Among 11 crystals that contain cadmium, we look for a band gap of 0.29 eV, within 0.04 eV, and run optB88-vdW in SIESTA 5.4.2 on one candidate at a time. Each candidate already has a calculated formation energy, shown in the table.

| candidate | structure | formation energy (eV/atom) |
|---|---|---|
| Zn2Cd3HgTe6 | P3m1 | -0.32 |
| CdSnO3 | C2/m | -1.52 |
| Cd2AsCl | R3m | -0.46 |
| Be2CdHgS4 | P3m1 | -0.76 |
| CdSnTe2 | P-6m2 | -0.12 |
| LuCdSn | half-Heusler | -0.11 |
| RbYCdN2 | P222 | -0.56 |
| MgZn2CdO4 | Pm | -1.99 |
| CdAsSe3 | R-3 | -0.20 |
| Cd6Se5S | R3 | -0.64 |
| ZnGa4CdO8 | F-43m | -1.92 |

Among crystals that contain cadmium, a higher formation energy mostly goes with a smaller band gap, according to earlier results. The search uses this to pick the next candidate.

1. The search starts with LuCdSn and yields 0.00 eV.
2. The result falls short of the target. We therefore pick Cd2AsCl, whose formation energy is lower at -0.46 eV/atom, and obtain 0.00 eV.
3. The value falls short, so we move to Be2CdHgS4, with a lower formation energy of -0.76 eV/atom. It returns 0.72 eV.
4. A linear estimate from the last two results suggests a formation energy of about -0.58 eV/atom. Among those left, RbYCdN2 is closest with -0.56 eV/atom. Its result is 0.30 eV.

It is the crystal the search is after, so no further candidate is checked.